Finding a crystal with a chosen ionisation energy among films with (100) faces

Here 12 films with (100) faces are checked one at a time for an ionisation energy of 5.38 eV, to within 0.10 eV, using PBE in GPAW. The structures come from an earlier relaxation with r2SCAN.

Here is the band gap of each candidate, from earlier calculations.

| candidate | crystal structure | film | band gap (eV) |
|---|---|---|---|
| AlInP2(100) | Pmn2_1 | 6.0 Å | 1.2 |
| Si2Ge(100) | Imm2 | 7.8 Å, H-capped | 1.3 |
| MgSb2O6(100) | P4_2/mnm | 4.7 Å | 1.9 |
| KCdSb(100) | P4/nmm | 19.2 Å | 0.3 |
| SiGeO4(100) | P2_1 | 13.0 Å | 1.4 |
| SnO2(100) | Pbcn | 7.1 Å | 1.3 |
| CdHgS2(100) | Pca2_1 | 10.8 Å | 1.2 |
| Pb2SeS(100) | P4/nmm | 8.6 Å | 1.1 |
| HfO2(100) | P4_2/nmc | 5.3 Å | 2.6 |
| Tl2CdGeTe4(100) | I-42m | 12.5 Å | 0.8 |
| ScTaO4(100) | I-4m2 | 5.9 Å | 2.1 |
| Al2GaAs3(100) | Imm2 | 12.1 Å | 1.1 |

In earlier results for films with (100) faces, the ionisation energy was mostly higher where the band gap was larger. This helps decide which candidate to try.

For SnO2(100), the first candidate, the calculation gives 7.76 eV. The result is too high. We move to KCdSb(100), whose band gap is smaller at 0.3 eV, and get 3.21 eV. Drawing a straight line through the last two results, the target should lie near a band gap of 0.8 eV. The closest remaining candidate is Tl2CdGeTe4(100) (0.8 eV), which gave 5.27 eV. Since the result is too low, we turn to Pb2SeS(100), which has a larger band gap (1.1 eV). It gives 4.52 eV. With Pb2SeS(100) the result moved further from the target, so the band gap is only a rough guide. We continue. Since the result is too low, we turn to AlInP2(100), which has a larger band gap (1.2 eV). It gives 5.44 eV. This is the one. No further candidates are needed.